### Dependence of the transverse speed of sound of VMoGe4 (Cmme) on share of Ge replaced by Si

At which share of Ge replaced by Si does the transverse speed of sound of VMoGe4 (Cmme) come to 4.89 km/s, within 0.07 km/s? The question is addressed by calculations with PET-OMat-S, carried out in UPET. Runs can be carried out at 0, 25, 50, 87.5 and 100 %, and at no other settings.

For the first run, at 25 %, the value obtained is 3.97 km/s.

Too low a value after one run leaves the direction open, so 0 % is tried next and gives 3.72 km/s.

Since the last step moved away from the target, the search turns to the other side, to 50 %, which gives 4.28 km/s.

The last step moved in the right direction but not far enough. A run further on, at 87.5 %, gives 4.88 km/s.

The result is close enough to the target value of 4.89 km/s, so the search ends after four runs.